We screen 9 single layers for an ionisation energy of 6.3 eV, allowing 0.1 eV, with sequential vdW-DF calculations in SIESTA. Before computing these values, we optimize the structures with PBE+D3(BJ).

For each candidate, the band gap is known from earlier calculations, as the following table shows.

```
candidate  band gap (eV)
WMoSe2S2           1.697
W2Se3S             1.734
MoSeS              1.604
LaBiS2O            0.953
GaSe               2.172
MoSe2              1.558
BiSbTe3            0.978
Bi2Se3             1.108
BiI3               2.624
```

In earlier results for single layers, crystals with a larger band gap mostly show a higher ionisation energy. The search relies on this trend.

We start with LaBiS2O and obtain an ionisation energy of 5.2 eV.

A larger band gap should raise the result, so we calculate BiI3, with 2.624 eV, and find 6.5 eV.

A linear estimate from the last two results places the target near a band gap of 2.367 eV. The nearest remaining candidate, GaSe with 2.172 eV, yields 5.9 eV.

After three runs, we close the search without a suitable crystal. To meet the target of 6.3 eV, the crystal needs a band gap between 2.172 eV and 2.624 eV according to the data and the search rule. No remaining candidate falls in this interval, and BiI3 comes closest at 6.5 eV.